There are 15 films that contain tellurium to choose from. We look for one with an ionisation energy of 5.138 eV, within 0.040 eV, calculating one candidate at a time with PBEsol in the unnamed code. The table below lists the mean nearest-neighbour distance of each candidate, as known from earlier calculations.

| candidate | crystal structure | film | mean nearest-neighbour distance (Å) |
|---|---|---|---|
| RbTlTe(010) | Pnma | 10.2 Å | 3.2403 |
| Zn5Te2S3(100) | C2 | 8.9 Å | 2.3169 |
| Ge4Sn2Te3Se3(010) | Cm | 18.8 Å | 2.7049 |
| MgCdTe2(11-20) | P3m1 | 11.4 Å | 2.7577 |
| SrCaTe2(110) | P4/mmm | 12.9 Å | 3.1734 |
| Mg2Zn3TeSe4(11-20) | R3m | 4.1 Å | 2.4340 |
| MgZn4Te5(11-20) | R3m | 4.3 Å | 2.5828 |
| ZnHgTeSe(11-20) | R3m | 8.6 Å | 2.5008 |
| Cd4HgTe5(100) | I-4 | 15.4 Å | 2.7456 |
| Pb5Te2Se2S(010) | R3m | 4.4 Å | 2.8196 |
| In4Te3O3(010) | Cm | 8.3 Å | 2.3092 |
| ZnTe(110) | zinc blende | 19.3 Å | 2.6043 |
| Zn4TeSe2S(11-20) | P3m1 | 8.0 Å | 2.3681 |
| Sc2Ge2Te4Se(010) | Cm | 11.5 Å | 2.7117 |
| Zn5Te4Se(11-20) | R3m | 8.5 Å | 2.5285 |

Among films that contain tellurium, a larger mean nearest-neighbour distance has in earlier results mostly gone together with a lower ionisation energy. The search draws on this tendency.

The search starts with Sc2Ge2Te4Se(010). The result is 4.893 eV. Since the value is too low, the next candidate should have a smaller mean nearest-neighbour distance. For MgZn4Te5(11-20) (2.5828 Å), the result is 5.435 eV. The last two results define a straight line. It reaches the target at a mean nearest-neighbour distance of roughly 2.6534 Å, so ZnTe(110), at 2.6043 Å, is next. Its value is 5.120 eV. This value is close enough to the target of 5.138 eV. The search among the crystals ends here.